On the pressure required for a given minimum direct gap of CaHfAl2O6 (R32)

I searched for the pressure that gives CaHfAl2O6 (R32) a minimum direct gap of 6.735 eV, accepting a deviation of 0.007 eV. All runs used GLLB-SC with GPAW. These values refer to structures relaxed beforehand with PBEsol. Calculations can only be run at the following settings: 0, 3, 6, 9 and 12 GPa.

At 0 GPa, the calculation gives 6.655 eV. With the first run at the end of the available range giving a value that is too low, all remaining settings lie on one side of it. Of these, 3 GPa is tried next and gives 6.694 eV. Linearly, the target would be reached at about 6.2 GPa. The nearest setting available is 6 GPa, and it yields 6.734 eV. This lies within the tolerance, so the search ends here.